**The Young's modulus of Li (fcc) as a function of share of Li replaced by Ag, with a search for a target value**

I look for the share of Li replaced by Ag at which the Young's modulus of Li (fcc) comes to 34.2 GPa, within 4.0 GPa, using PBEsol in VASP 6.6.1. My calculations cover 0, 25, 75 and 100 % and nothing else.

The first run, at 100 %, gives 96.4 GPa. At the extreme setting used first, the computed value is too high. The remaining settings lie on a single side, and 75 % is taken next. It gives 81.0 GPa. The direction was right, the step too small. At 25 %, further on, I get 32.5 GPa. It meets the target of 34.2 GPa within the tolerance, so I made no further runs.